Candidates: 16 crystals that contain carbon. Target density: 8.1 g/cm³, within 0.4 g/cm³. Method: PBEsol in Quantum ESPRESSO, one candidate at a time. For every candidate, the mean atomic mass is already known:

| candidate | structure | mean atomic mass (u) |
|---|---|---|
| Al2CS | P-4m2 | 25 |
| TiSi2C3 | P6_3mc | 23 |
| TiNbC2 | P2/m | 41 |
| ZrTi2WC4 | R-3m | 52 |
| Nb3VC2N2 | Cm | 48 |
| Ti3SiC4 | P-43m | 27 |
| Ta3VC4 | P2_1/m | 80 |
| AgBC | P6_3/mmc | 44 |
| SnPb2C | P-4m2 | 136 |
| HfTa3C4 | Pm-3m | 96 |
| TaMoCN | R3m | 76 |
| Hf6AlSiC4 | P-6m2 | 98 |
| SrZn2CO | P3m1 | 49 |
| Si5GeC4 | I-4m2 | 26 |
| ZrTi2CN2 | P3m1 | 38 |
| ZrC | rock salt | 52 |

For crystals that contain carbon, mean atomic mass and density tend to rise together. Earlier results show a higher mean atomic mass mostly paired with a higher density. This steers the choice.

First up: Hf6AlSiC4, with a calculated density of 11.1 g/cm³.

The result exceeds the target. So the search moves to a lower mean atomic mass, picking TaMoCN (76 u). The result is 11.9 g/cm³.

TaMoCN breaks the rule of thumb. Its result lies further from the target. So the mean atomic mass is not all that counts. The next candidate, TiNbC2, has a lower mean atomic mass, namely 41 u, since the last result was too high. Its value is 6.5 g/cm³.

The result falls short of the target. So the search moves to a higher mean atomic mass, picking ZrTi2WC4 (52 u). The result is 8.2 g/cm³.

This crystal fits the requirement. No further candidates are needed.